Among 11 crystals of space group R-3m, one with a basal-plane thermal expansion coefficient at 300 K of 6.07 ×10⁻⁶/K ± 0.30 ×10⁻⁶/K is sought. Each candidate is calculated in turn, using LDA in VASP.

The Debye temperature of each candidate is known from earlier calculations:

```
candidate  elastic Debye temperature (K)
Ca2PI                                293
Sr2NCl                               340
NaCoO2                               699
CdGeN2                               497
NaYS2                                378
Ba2NCl                               229
NaYSe2                               285
Ca2AsI                               260
CuScO2                               458
NaInO2                               477
ZnGeN2                               611
```

The choice relies on earlier results for crystals of space group R-3m: where the Debye temperature is higher, the basal-plane thermal expansion coefficient at 300 K is mostly smaller. First candidate: Sr2NCl. Its basal-plane thermal expansion coefficient at 300 K is 12.73 ×10⁻⁶/K. A candidate with a higher Debye temperature should bring the value down. The next one is ZnGeN2, whose Debye temperature is 611 K, and it gives 10.73 ×10⁻⁶/K. Above target. NaCoO2, whose Debye temperature is higher at 699 K, gives 6.17 ×10⁻⁶/K. NaCoO2 meets the target of 6.07 ×10⁻⁶/K with 6.17 ×10⁻⁶/K, after three runs.